Target minimum direct gap of MgSiAs2 (I-42d): scan over thickness of a film with (110) faces

We searched for the thickness of a film with (110) faces that brought the minimum direct gap of MgSiAs2 (I-42d) to 0.56 eV, within 0.03 eV, using r2SCAN calculations in VASP 6.6.1. Structural relaxation had been carried out earlier with PBEsol, and the relaxed structures were used as given. Runs were limited to 6.3, 8.4, 10.5 and 12.6 Å, and the answer was sought among these settings only.

Starting at 12.6 Å, the calculation returned 1.19 eV.

The opening run sat at one end of the range of settings, and its result was too high. That left settings on one side only, and the run at 10.5 Å that followed gave 1.14 eV.

The result improved but still missed the target, so the search moved further, to 8.4 Å, giving 1.10 eV.

The change was in the right direction but too small, so we went on to 6.3 Å and obtained 0.57 eV.

The value fell within the tolerance around the target of 0.56 eV, which ended the search.